**Finding the biaxial strain in the (100) plane that gives Ba2ZrTiO6 (P4/mmm) a target band gap**

For Ba2ZrTiO6 (P4/mmm) we ask which biaxial strain in the (100) plane gives a band gap of 1.985 eV within 0.010 eV. The answer comes from a series of LDA calculations carried out in SIESTA. The crystal structures were relaxed beforehand with a different method, PBE. Only 0, +1, +2 and +3 % can be chosen as settings for a run.

Our first calculation is at 0 %. It gives 2.088 eV. With the first run at one end of the range giving too high a value, the search can only continue toward the other end. The next step is +1 %, which yields 2.012 eV. We moved in the right direction, just not far enough. The next run, at +3 %, gives 1.854 eV. We now know the target falls between the results at +1 % and +3 %. At +2 %, a setting between them, we get 1.938 eV. The settings +1 % and +2 % are neighbours, and 1.985 eV lies between their results. Since neither is close enough, we report +1 % as the nearest, with 2.012 eV. A straight line between the two results would give 1.985 eV at about +1.4 %.